The aim is a volume per atom of 25.086 Å³ for ZnCdSe2 (P3m1), with a tolerance of 0.020 Å³. The required biaxial strain in the (0001) plane is located by a series of PBEsol calculations in GPAW. The settings considered here are restricted to -0.5, 0, +0.5 and +1 %.

At +1 %, a value of 25.413 Å³ is obtained.

It is known that stretching a crystal usually gives it more volume. With the current value too high, the calculation was therefore repeated at +0.5 %, which yielded 25.254 Å³.

From a straight line through the two most recent results, the target is expected at about -0.03 %. The run is made at 0 %, the nearest available setting, and gives 25.095 Å³.

The result is therefore sufficiently close to the target of 25.086 Å³, and no further runs were needed.